This entry searches for the biaxial strain in the (0001) plane at which the volume per atom of GaBN2 (P3m1) is 8.53 Å³, allowing 0.03 Å³. PBEsol calculations in VASP supply the values. The setup allows runs at -2, -1, 0, +1 and +2 %, with no settings in between or beyond these.

At +2 % the result is 8.84 Å³. So far the result is too high. It is known that stretching a crystal usually gives it more volume. That points to +1 % as the next setting, and it gives 8.70 Å³. A linear estimate from the last two points puts the target near -0.2 %. I run at 0 %, the closest setting, and get 8.55 Å³. This lies within the tolerance of the target, so the search ends here.